Selecting from crystals that contain titanium by mean nearest-neighbour distance

The search covers 12 crystals that contain titanium and seeks a mean nearest-neighbour distance of 2.4267 Å, within 0.0300 Å, using PET-OMat-S in UPET for one candidate after another. For every candidate, the mean atomic mass is already known and appears in the table.

\begin{tabular}{lrr}
\hline
candidate & structure & mean atomic mass (u) \\
\hline
Ti3Cu5Mo2 & P3m1 & 65.32 \\
TiAl3Ni3Mo & R3m & 50.11 \\
Ti2SiO6 & C2 & 24.42 \\
ZrTiSi2 & Pmn2\_1 & 48.82 \\
TiSnS4 & P-4m2 & 49.14 \\
BaSrTi2O6 & I4mm & 41.67 \\
TiSi4C5 & I-4m2 & 22.03 \\
Ti4Ni3PtSi4 & P-43m & 56.25 \\
Ti4P2IBr & P-6m2 & 57.53 \\
TiNb4CN4 & C2/m & 48.75 \\
TiAlRu6 & Pmm2 & 85.16 \\
TiVSi & R3m & 42.30 \\
\hline
\end{tabular}

In earlier results for crystals that contain titanium, the mean nearest-neighbour distance is mostly larger when the mean atomic mass is higher. The candidates are chosen with this in mind.

TiNb4CN4 comes first and gives 2.1482 Å. The value is too low, so Ti4P2IBr, with a higher mean atomic mass of 57.53 u, comes next and gives 2.5694 Å. A straight line through the last two results puts the target at a mean atomic mass of about 54.56 u. Among the remaining candidates, Ti4Ni3PtSi4 comes nearest (56.25 u) and gives 2.4354 Å. This crystal is the one the search looks for, so the search stops here.